**Matching a wanted maximum zone-centre phonon frequency without LO shift within crystals of four elements**

The aim is to find, among 15 crystals of four elements, one with a maximum zone-centre phonon frequency without LO shift of 342.5 cm⁻¹ to within 20.0 cm⁻¹. Each candidate is calculated in turn with PET-OMAD-S in UPET 0.3.1. For each candidate, the bulk modulus is known from earlier calculations and is shown below.

<table>
<tr><th>candidate</th><th>structure</th><th>bulk modulus (GPa)</th></tr>
<tr><td>CsKMgS2</td><td>P-4m2</td><td>30.6</td></tr>
<tr><td>HfNiRuSi2</td><td>I-4m2</td><td>189.6</td></tr>
<tr><td>In2B2SbP3</td><td>Cmm2</td><td>79.0</td></tr>
<tr><td>TiTaAl2Ru4</td><td>R-3m</td><td>218.2</td></tr>
<tr><td>TaMo4CN4</td><td>P-6m2</td><td>330.4</td></tr>
<tr><td>HfSi2SnO8</td><td>Cmmm</td><td>243.6</td></tr>
<tr><td>Cd3Sn3B2C2</td><td>P-6m2</td><td>86.8</td></tr>
<tr><td>MgCdC2O6</td><td>R-3</td><td>106.4</td></tr>
<tr><td>Ta2WMo2C5</td><td>P3m1</td><td>310.5</td></tr>
<tr><td>GaInSbAs</td><td>Pmm2</td><td>49.9</td></tr>
<tr><td>Al3Ga2Sb4As</td><td>R3m</td><td>52.3</td></tr>
<tr><td>SiGePbC</td><td>R3m</td><td>78.4</td></tr>
<tr><td>BeCd2HgS4</td><td>Pm</td><td>64.4</td></tr>
<tr><td>ScAlGa2N4</td><td>Cmmm</td><td>218.0</td></tr>
<tr><td>Hf4Ti2CN5</td><td>P-3m1</td><td>246.1</td></tr>
</table>

For crystals of four elements, earlier results link a higher bulk modulus to a higher maximum zone-centre phonon frequency without LO shift in most cases. Candidates are picked with this in mind.

We begin with SiGePbC, which gives 724.0 cm⁻¹. Too high. The next choice is CsKMgS2, whose bulk modulus of 30.6 GPa is lower, and its result is 277.2 cm⁻¹. From the last two results, a linear estimate points to a bulk modulus of roughly 37.6 GPa. Among those left, GaInSbAs is closest with 49.9 GPa. It returns 218.7 cm⁻¹. GaInSbAs did not follow the expected trend: its result lies further from the target. Other factors besides the bulk modulus matter, and the search continues. To raise the value, the next candidate has a higher bulk modulus. This is BeCd2HgS4 at 64.4 GPa, giving 530.9 cm⁻¹. This is too high, so the next candidate has a lower bulk modulus: Al3Ga2Sb4As, with 52.3 GPa. It gives 344.3 cm⁻¹. The result is close enough to 342.5 cm⁻¹, and this crystal completes the search.